This search goes through 10 crystals that contain lithium until one reaches a longitudinal speed of sound of 6.025 km/s within 0.100 km/s. Calculations use PBEsol in the unnamed code, one candidate at a time.

The mean nearest-neighbour distance of each candidate is known from earlier calculations:

```
candidate     structure  mean nearest-neighbour distance (Å)
LiAlO2         P4_12_12                               1.8057
LiAu5             F-43m                               2.8477
LiAu2         CdI2 type                               2.6848
LiAu8            I4/mmm                               2.8161
Li4TaV2BiO12         R3                               1.8670
NaLiNb2O6            R3                               1.9620
LiCo2Sn         Heusler                               2.5343
LiTaO2         P6_3/mmc                               2.1092
K2Li3TlI3Br3         Cm                               2.9786
LiInCo4Se8        F-43m                               2.3907
```

Earlier results for crystals that contain lithium show that those with a larger mean nearest-neighbour distance mostly have a lower longitudinal speed of sound. This guides the choice of the next candidate. First, LiAu2 is calculated, giving a longitudinal speed of sound of 3.232 km/s. That is too low, so a crystal with a smaller mean nearest-neighbour distance comes next: Li4TaV2BiO12, with a mean nearest-neighbour distance of 1.8670 Å. It gives 5.483 km/s. Since the value is too low, we choose LiAlO2, whose mean nearest-neighbour distance is smaller at 1.8057 Å. The result is 7.867 km/s. Status: no hit. The results collected so far and the search rule narrow the mean nearest-neighbour distance of the wanted crystal to between 1.8057 Å and 1.8670 Å. None of the candidates not yet run lies inside this window. The closest value was 5.483 km/s, for Li4TaV2BiO12.